For Mg2Si (antifluorite), the pressure giving a Grüneisen parameter of 1.21, to within 0.01, was sought through a series of calculations with PBEsol in VASP 6.6.1. Only the settings 0, 2, 4 and 6 GPa were open to calculation.

At 0 GPa, the starting point, the result was 1.35. At the outermost setting, the first run had returned a value above the target. The search continued on the one remaining side with 2 GPa, which gave 1.28.

The straight line through the two most recent results crossed the target near 4.0 GPa. At 4 GPa, the nearest available setting, the result was 1.24. From the last two runs, a linear estimate placed the target at roughly 5.5 GPa. The nearest setting available was 6 GPa, which gave 1.21. The result lay within the tolerance around the target of 1.21, so no further run was made.